The question is simple: for which biaxial strain in the (001) plane does the mean nearest-neighbour distance of V3Si (Pm-3n) come to 2.4023 Å, within a margin of 0.0020 Å? Calculations with PET-OMat-S in UPET supply the answer. The calculations can only be run at a fixed set of settings, however: 0, +1, +2 and +3 %.

A first calculation at +3 % comes out at 2.3945 Å. The search began at an extreme setting, and the result came out too low. That leaves settings on one side only. Trying +1 % next gives 2.4082 Å.

A linear estimate from the last two runs points to roughly +1.9 %, so the next run is at +2 %, the nearest available, giving 2.3978 Å. No setting meets the target of 2.4023 Å. It lies between the values for the adjacent settings +1 % and +2 %, and both fall outside the tolerance. +2 % comes closest, with 2.3978 Å. A simple linear interpolation puts the crossing point at around +1.6 %.